Objective: a volume per atom of 28.96 Å³ ± 0.40 Å³ among 10 crystals that contain sulfur. Method: rev-vdW-DF2 in Quantum ESPRESSO 7.5, one candidate per run. For guidance, the mean atomic mass of each candidate is known and tabulated here.

| candidate | mean atomic mass (u) |
|---|---|
| Ti2ReWS8 (Pmm2) | 60 |
| CdS (P3_221) | 72 |
| GeSb2Te3S (R3m) | 104 |
| Mo4Te4Se3S (Pm) | 97 |
| WMoS4 (Pmma) | 68 |
| TaMoTe2S2 (P3m1) | 99 |
| Ge2BiSbS5 (R3m) | 71 |
| Bi2Sb2TeSe2S3 (Pm) | 104 |
| GeAs4Te6S (P-3m1) | 97 |
| Hf2Se3S (P3m1) | 104 |

Guiding rule, from earlier results for crystals that contain sulfur: the mean atomic mass and the volume per atom mostly rise together, so a higher mean atomic mass points to a larger volume per atom. Run 1: TaMoTe2S2, 22.44 Å³. The value falls short of the target. Next is GeSb2Te3S, which has a higher mean atomic mass (104 u). Result: 28.85 Å³. This crystal meets the target, and no further candidates need to be checked.